**Matching a specified ionisation energy among films with (100) faces**

Objective: identify which of 11 films with (100) faces has an ionisation energy of 5.58 eV, within 0.20 eV. The ionisation energy is calculated for one candidate at a time with r2SCAN+rVV10 in the unnamed code. Table: band gap of each candidate, taken from earlier calculations.

```
candidate,crystal structure,film,band gap (eV)
Ca2SnO4(100),Pbam,11.5 Å,2.1
Zn4TeSe2S(100),I-42m,14.2 Å,1.0
Sr2Ca2BiSbO(100),I4mm,9.5 Å,0.2
Si5C(100),I-4m2,"5.4 Å, H-capped",0.5
GaAg2BS4(100),I-4,5.5 Å,1.8
ZrO2(100),Pca2_1,13.3 Å,4.0
Ca4P2O(100),I4/mmm,4.5 Å,1.3
ZrTiO4(100),Pmma,3.9 Å,3.3
Ca2PtO4(100),Pbam,14.3 Å,0.6
InTlS2(100),I4/mcm,3.9 Å,1.8
KLaTi2O6(100),I-42m,5.5 Å,3.5
```

The choice is guided by earlier results for films with (100) faces: in these, the ionisation energy is mostly higher where the band gap is larger. The search begins with Zn4TeSe2S(100), which gives 4.83 eV. To raise the result, GaAg2BS4(100) is chosen, whose band gap is larger (1.8 eV). Its value is 5.60 eV. This crystal meets the criterion, which concludes the search.